At which pressure does the basal-plane product of resistivity and mean free path of NiS (NiAs type) reach 13.991 ×10⁻¹⁶ Ω m², within 0.020 ×10⁻¹⁶ Ω m²? This is answered with PBEsol calculations in VASP. The calculations are limited to 0, 5, 10 and 15 GPa, and no other settings are possible.

At 5 GPa the result is 14.055 ×10⁻¹⁶ Ω m².
Too high. One run alone does not tell which way to move, so a second run follows at 0 GPa, giving 14.223 ×10⁻¹⁶ Ω m².
Wrong direction. A run at 15 GPa, on the opposite side, gives 13.687 ×10⁻¹⁶ Ω m².
Since the results at 5 GPa and 15 GPa bracket the target, we try 10 GPa, which lies in between, and get 14.004 ×10⁻¹⁶ Ω m².
With this, the target 13.991 ×10⁻¹⁶ Ω m² is met within the tolerance. The search is complete.